### Tuning the strain along [010] under uniaxial stress to reach a chosen density for Ti2As3P2I3 (Cm)

We wanted to find the strain along [010] under uniaxial stress at which the density of Ti2As3P2I3 (Cm) came to 5.200 g/cm³, within 0.005 g/cm³, and answered this with PBE+D3(BJ) calculations in VASP. The available settings were -3, -1.5, 0, +1.5 and +3 %, and no calculations were made between or beyond them.

A first run was made at 0 %. It gave 5.215 g/cm³.

At this stage the value was too high. It is known that stretching a crystal usually lowers its density. The search therefore continued with +3 %, and the result was 5.172 g/cm³.

The linear estimate from the last two runs was about +1.0 %. The closest setting available was +1.5 %, and it gave 5.192 g/cm³.

We found that the target of 5.200 g/cm³ fell between the results for 0 % and +1.5 %, which were adjacent settings. Neither was within the tolerance. The best available setting was therefore +1.5 %, with 5.192 g/cm³, and a straight line between the two results suggested about +1.0 %.

For reference, the runs were tabulated as follows, in the sequence in which they were performed.

```
strain (%)  density (g/cm³)
0                     5.215
3                     5.172
1.5                   5.192
```